Candidates: 13 crystals of four elements. Target Debye temperature 615.1 K ± 20.0 K. One calculation per candidate, PBEsol, the unnamed code.

Mean nearest-neighbour distance for each candidate, from earlier calculations:

| candidate | mean nearest-neighbour distance (Å) |
|---|---|
| BaMgSO (Cmcm) | 2.31 |
| SiGe2SnO8 (Immm) | 1.85 |
| TaAlRhRu (P4mm) | 2.61 |
| LiMg4B3N6 (Im-3m) | 1.67 |
| TiAlNiRh (P4mm) | 2.55 |
| Sc3AgAs2Se2 (P-4m2) | 2.59 |
| Mg2BiSb3O12 (Cmm2) | 2.01 |
| Sc2GaIn2N5 (R-3m) | 2.24 |
| ZrTaMoSi6 (P2) | 2.56 |
| CaZrAl2O6 (P4/mmm) | 1.97 |
| Be4HgSe4S (Imm2) | 2.24 |
| NaLiAl2S4 (C222_1) | 2.32 |
| HfTa2NbC4 (C2/m) | 2.22 |

For crystals of four elements, earlier results give a trend: where the mean nearest-neighbour distance is larger, the Debye temperature is mostly lower. The choice of candidates follows this.

1. Began with NaLiAl2S4, which gives 295.0 K.
2. To bring the result up, SiGe2SnO8 is calculated next, with a smaller mean nearest-neighbour distance of 1.85 Å. It gives 686.7 K.
3. Linear estimate puts the mean nearest-neighbour distance at about 1.94 Å, so CaZrAl2O6 (1.97 Å) is next. It gives 834.7 K.
4. Away from the target with CaZrAl2O6, contrary to what mean nearest-neighbour distance suggested. Continuing the search. Since the value exceeds the target, the next candidate was chosen with a larger mean nearest-neighbour distance. This is BaMgSO, at 2.31 Å, and the result was 345.9 K.
5. Linear estimate: mean nearest-neighbour distance about 2.12 Å. Closest remaining candidate HfTa2NbC4 (2.22 Å): 614.8 K.

Accepted as the crystal looked for. Total: five runs.